We sought the biaxial strain in the (001) plane at which the volume per atom of AlIn5N6 (P-4m2) reaches 14.79 Å³, within 0.01 Å³, using r2SCAN calculations in VASP. Runs are available at 0, +0.75, +1.5 and +2.25 % and at no other settings.

Starting at +2.25 %, we obtain 14.85 Å³.

Because stretching a crystal usually gives it more volume, a result that is too high points towards +1.5 %. The calculation at that setting gives 14.79 Å³. As this falls within the tolerance, the search stops, having taken two runs in total.